**Selecting a crystal from the crystals of space group P-6m2 that contain oxygen by its minimum direct gap**

Calculations with GPAW at the r2SCAN level were carried out candidate by candidate to find which of 13 crystals of space group P-6m2 that contain oxygen has a minimum direct gap of 4.42 eV within 0.10 eV. Each candidate's mean atomic mass, known in advance, is listed below.

```
candidate,mean atomic mass (u)
HfAg2PbO4,83.18
Al2CuAgO4,36.17
KCaCO3F,22.60
TiSiO4,23.32
Cs6IClO2,99.18
Ca5ZnO6,30.15
SiGeO4,27.45
SrSn2PbO6,62.82
KCa4AsO3,35.81
LiInO2,38.44
KCdCClO3,35.28
CaZnO2,34.36
KBaGeO3F,45.15
```

Among crystals of space group P-6m2 that contain oxygen, a higher mean atomic mass has mostly gone with a smaller minimum direct gap in earlier results, and the choice of candidates is guided by this. The first candidate is LiInO2, with a calculated minimum direct gap of 1.57 eV. Being too low, this led us to a candidate with a lower mean atomic mass, namely KCaCO3F (22.60 u), for which the calculation gives 4.98 eV. A linear estimate from the last two results places the target near a mean atomic mass of 25.20 u. The closest remaining candidate is TiSiO4, with 23.32 u. It gives 4.42 eV. This matches the target of 4.42 eV within the tolerance, so this crystal is the one in question.